Task: find which of 10 crystals that contain silver has a density of 4.40 g/cm³, within 0.20 g/cm³. Density is calculated one candidate at a time with SevenNet-0 in SevenNet.

Each candidate's mean atomic mass is known in advance:

```
candidate    structure  mean atomic mass (u)
Na3Li4AgS4       P-43m                  27.7
In2Ag2SeS3          C2                  77.6
Ni2CuAg3Sn2      P-4m2                  92.7
Ni4Ag5Sn3         P3m1                  94.2
AlAgGe2O6          R-3                  37.6
GdAgSeO         I4_1md                  90.0
CoAgO2            R-3m                  49.7
ZnAg2PbS4        I-42m                  77.1
Li2Ag3F6          C2/m                  41.0
Zn2GaAgS4        I-42m                  54.6
```

Earlier results for crystals that contain silver mostly pair a higher mean atomic mass with a higher density. The next candidate is chosen on that basis.

The first candidate is In2Ag2SeS3, with a density of 4.91 g/cm³.

ZnAg2PbS4 follows, chosen for its lower mean atomic mass of 77.1 u. Result: 5.26 g/cm³.

ZnAg2PbS4 shifted the value the wrong way. Mean atomic mass does not account for everything here. To bring the value down, Zn2GaAgS4 (mean atomic mass 54.6 u, so lower) is tried: 4.28 g/cm³.

That meets the target within the tolerance. This crystal is the one sought, and the search ends here.